A screen of crystals that contain scandium for a desired band gap

This section seeks, among 13 crystals that contain scandium, a crystal whose band gap equals 2.547 eV to within 0.100 eV, with each candidate calculated in turn using rev-vdW-DF2 as implemented in CP2K 2026.2.

Already known for each candidate is the mean atomic mass, which the following table lists.

| candidate | structure | mean atomic mass (u) |
|---|---|---|
| ScInN2 | Cmmm | 47 |
| YSc2N3 | Immm | 37 |
| Sc3InO6 | Pm | 35 |
| ScAgSe2 | P-3m1 | 78 |
| YScAl4N6 | Cm | 27 |
| ScGeSbSe4 | I-4m2 | 79 |
| ScN | WC type | 29 |
| ScAl8Cu4 | I4/mmm | 40 |
| ScInN2 | Amm2 | 47 |
| Sc3GaN4 | Pm | 33 |
| ScGaN2 | P3m1 | 36 |
| Sc2GeTe3Se | R3m | 89 |
| ScPd3 | Cu3Au type | 91 |

For crystals that contain scandium, earlier results indicate that a higher mean atomic mass mostly comes with a smaller band gap. This relation is used to direct the search.

The first crystal calculated is ScPd3, which gives 0.000 eV. The result lies below the target, so the next candidate should have a lower mean atomic mass. This is ScN, whose mean atomic mass is 29 u, and it yields 0.000 eV. With the value too low, the next choice is YScAl4N6, which has a lower mean atomic mass of 27 u and gives 2.595 eV. The search concludes with YScAl4N6, which reaches 2.595 eV and so meets the target of 2.547 eV after three runs.